We seek the biaxial strain in the (001) plane at which the volume per atom of GaAlP2 (P-4m2) comes to 20.7 Å³, within 0.1 Å³. Each run is a calculation with PET-OMat-S in UPET 0.3.1. Calculations can be run only at the settings -3, -2, -1 and 0 %.

The first run, at 0 %, gives 20.9 Å³.

At this stage the value is too high. Because stretching a crystal usually gives it more volume, the search moves to -2 %. The result is 20.4 Å³.

A linear estimate from the last two runs puts the target near -0.8 %. We run at -1 %, the closest available setting, and obtain 20.6 Å³.

This lies within the tolerance. The search ends here.